Problem: find the share of As replaced by N for which the Debye temperature of Ga3In2As5 (C2) equals 445.84 K within a tolerance of 10.00 K. Calculations use PET-MAD-S 1.6 in UPET 0.3.1. Consider only 0, 40, 60, 80 and 100 %, since runs at any other setting are not possible here.

We begin at 40 % and obtain 348.60 K.

The result falls short of the target. With only one run the direction is unknown, so we calculate at 60 % as well and obtain 386.64 K.

A linear estimate based on the last two runs gives about 91 %. At 100 %, the nearest available setting, the result is 503.59 K.

A straight line through the last two runs reaches the target at about 80 %. The nearest available setting is 80 %, which gives 443.05 K.

This meets the target of 445.84 K within the tolerance. The search ends after four runs.